Target: a density of 5.781 g/cm³ (within 0.100 g/cm³) for ZrAl3 (I4/mmm). The share of Zr replaced by Hf is varied and each setting is calculated with PBE in SIESTA. The answer is limited to the computed settings, which are 0, 25, 50, 75 and 100 %.

First run: 25 %, giving 4.630 g/cm³.

The value lies below the target, and a probe at 75 % follows to find the direction. It returns 5.717 g/cm³. This is within the tolerance of the target, and the search ends after two runs.